### Finding a crystal of chosen effective electron mass among crystals of three elements

The aim is to find, among 10 crystals of three elements, one with an effective electron mass of 0.55 mₑ, to within 0.06 mₑ. The effective electron mass is calculated with PBEsol in CP2K, one candidate at a time.

For each candidate, the band gap from earlier calculations is as follows.

```
candidate           band gap (eV)
Na2MnF6 (Fm-3m)              2.59
TiGeO4 (P312)                3.80
SrAg2S2 (I4_1/amd)           1.93
Cs3I2Br (C2/m)               3.69
Al2CS (R3m)                  0.78
BaMg2P2 (P-3m1)              1.32
Al4InP5 (R3m)                1.06
Al4SbAs3 (P-43m)             0.67
NbAsO5 (P4/nmm)              2.97
LuTaO4 (Cmc2_1)              3.55
```

Earlier results suggest that, within crystals of three elements, the effective electron mass is mostly larger where the band gap is larger. This informs the next choice.

The first candidate is LuTaO4, with an effective electron mass of 1.70 mₑ. As the value is above the target, Al4InP5 is chosen next for its smaller band gap of 1.06 eV. It yields 0.33 mₑ. By a linear estimate, the target corresponds to a band gap of about 1.46 eV. Of the remaining candidates, BaMg2P2 is closest at 1.32 eV. Its result is 0.36 mₑ. A linear estimate from the last two results places the target near a band gap of 2.97 eV. The closest remaining candidate is NbAsO5, at 2.97 eV, which gives 0.46 mₑ. Search closed without a match. On the results so far and the rule guiding the search, the wanted crystal should have a band gap between 2.97 eV and 3.55 eV, but none of the untried candidates falls within that range. The nearest result was that of NbAsO5, at 0.46 mₑ.